Tuning the mean nearest-neighbour distance of NaLiC2 (C2/c) by biaxial strain in the (001) plane

For NaLiC2 (C2/c), the biaxial strain in the (001) plane that gives a mean nearest-neighbour distance of 1.8109 Å, within 0.0009 Å, is sought with PBE calculations in VASP. Runs can be made at -1.5, -0.75, 0, +0.75 and +1.5 % and at no other settings.

Starting at 0 % gives 1.8198 Å. Because stretching a crystal usually moves its atoms apart, a value that is too high points to −0.75 %. That setting gives 1.8156 Å. On a straight line through the last two points, the target lies at about −1.59 %. A run at the nearest setting, −1.5 %, gives 1.8115 Å. That meets the target of 1.8109 Å within tolerance. The search stops here, after three runs.